**A screen of crystals that contain indium for a chosen Fermi velocity**

To find a crystal among 12 crystals that contain indium with a Fermi velocity of 10.3 ×10⁵ m/s to within 0.3 ×10⁵ m/s, sequential r2SCAN calculations were carried out in the unnamed plane-wave code. Prior to these calculations, the structures were relaxed with PBEsol. For all candidates, the mean atomic mass was available beforehand and is listed below.

| candidate | structure | mean atomic mass (u) |
|---|---|---|
| SrIn2Ag | P4/mmm | 106.28 |
| In2CuRh | P4/mmm | 99.02 |
| In2CoNi | P4/mmm | 86.82 |
| Ti2InCu | I4/mmm | 68.52 |
| InAgSn | Amm2 | 113.80 |
| InRh | CsCl type | 108.86 |
| InCuO2 | R3m | 52.59 |
| InAuPd | half-Heusler | 139.40 |
| LiIn2Ru | Heusler | 84.41 |
| InAgAu | half-Heusler | 139.89 |
| In2CoCu | P4/mmm | 88.03 |
| In3Ni | Cu3Au type | 100.79 |

Candidates were chosen according to earlier findings for crystals that contain indium, in which a higher mean atomic mass mostly accompanied a higher Fermi velocity.

We began with InAgAu, which gave 11.7 ×10⁵ m/s. This result was too high, so a crystal with a lower mean atomic mass was taken next: InAuPd, with 139.40 u, gave 10.2 ×10⁵ m/s. This value fell within the tolerance, so the crystal was accepted and the search was concluded.